In this example, the question is which of 11 crystals of space group Cmmm has a band gap of 3.1 eV, within 0.2 eV. We calculate the band gap for one candidate at a time, using HSE06@PBE in GPAW 26.7.0. These calculations start from structures that had already been relaxed with PBEsol.

The following table shows the mean atomic mass of each candidate, known in advance.

\begin{tabular}{lr}
\hline
candidate & mean atomic mass (u) \\
\hline
RbKAl2F8 & 27.5 \\
Si3SnO8 & 27.6 \\
InTl2Cl3 & 105.0 \\
NbInO4 & 45.3 \\
Sr3ZrSn2O9 & 49.0 \\
Ge3CO8 & 29.8 \\
TaBiO4 & 75.7 \\
MgCdF4 & 35.5 \\
LuNbO4 & 55.3 \\
Ca3CdO4 & 37.1 \\
Cs2Sn2BrCl5 & 76.0 \\
\hline
\end{tabular}

Since earlier results for crystals of space group Cmmm show that a higher mean atomic mass mostly comes with a smaller band gap, the mean atomic mass gives us a hint about where to look. We begin with RbKAl2F8. Its calculated band gap is 9.4 eV. The value lies above the target. A crystal with a higher mean atomic mass is therefore next: InTl2Cl3, whose mean atomic mass is 105.0 u. It gives 2.0 eV. That falls short, so the next candidate is Cs2Sn2BrCl5, with a lower mean atomic mass of 76.0 u. Its result is 1.0 eV. The result for Cs2Sn2BrCl5 moved away from the target, against the rule of thumb. So mean atomic mass is not all that counts, and the search continues. Because the result is too low, we choose LuNbO4, whose mean atomic mass of 55.3 u is lower. Its result is 4.3 eV. Because the result is too high, we choose TaBiO4, whose mean atomic mass of 75.7 u is higher. Its result is 3.1 eV. This crystal matches the target, which ends the search after five runs.